**Search among crystals of space group Pmm2 for a specified Young's modulus**

For 12 crystals of space group Pmm2, the task is to find one whose Young's modulus equals 36.78 GPa within 8.00 GPa, by calculating the Young's modulus of single candidates in UPET 0.3.1 with PET-OMat-S.

The following values of volume per atom were taken from earlier calculations on the candidates.

| candidate | volume per atom (Å³) |
|---|---|
| In3AsP2 | 27.48 |
| Mn3NiPdPt | 14.16 |
| MnNiPd2 | 13.93 |
| In4B4Sb5As3 | 24.21 |
| MnFeCoNi5 | 11.13 |
| Fe2CoPt | 12.68 |
| TaVNi6 | 11.74 |
| Ge5Pb3 | 30.76 |
| Sc2HfNbAg4 | 19.32 |
| La2Pt2SiGe | 22.90 |
| CuIrMo2 | 14.45 |
| Ta3NbC4 | 11.64 |

Earlier results for crystals of space group Pmm2 show that those with a larger volume per atom mostly have a lower Young's modulus. This is used to guide the choice of candidates.

1. A first calculation for Ta3NbC4 gave a Young's modulus of 300.09 GPa.
2. To bring the value down, the search moved to a larger volume per atom: In3AsP2, with 27.48 Å³, gave 74.64 GPa.
3. Joining the last two results by a straight line, the target corresponds to a volume per atom of approximately 30.14 Å³. The calculation for Ge5Pb3, the nearest remaining candidate at 30.76 Å³, gave 31.41 GPa.

This crystal reproduces 36.78 GPa within the tolerance and is therefore the one that was looked for.